Among 12 crystals that contain boron, find one with a bulk modulus of 84.0 GPa to within 7.0 GPa. Each candidate needs its own PBEsol calculation in Quantum ESPRESSO. We start from known values. Earlier calculations give the formation energy listed here for each candidate.

```
candidate  structure  formation energy (eV/atom)
InBN2          I-42d                     -0.4095
GaBP2            R3m                     -0.1611
ZrB2          P6/mmm                     -1.0842
Zr2VB6          R-3m                     -0.9021
GaB3N4         P-43m                     -0.8565
B12AsP           R3m                     -0.2237
Ga2BP3          P3m1                     -0.1961
AlB3AsP3        P3m1                     -0.1734
Sc6InSnB2      Fm-3m                     -0.5401
Al2BAs2P       I-4m2                     -0.1908
InBP2          P-4m2                      0.0445
InBP2           P3m1                      0.1510
```

Among crystals that contain boron, a higher formation energy mostly goes with a lower bulk modulus. We use this to choose the next candidate.

The first candidate is InBN2. Its bulk modulus comes out at 228.9 GPa.

That is too high. So we pick a crystal with a higher formation energy: InBP2 (P3m1), whose formation energy is 0.1510 eV/atom. It gives 88.3 GPa.

This is the crystal we were looking for.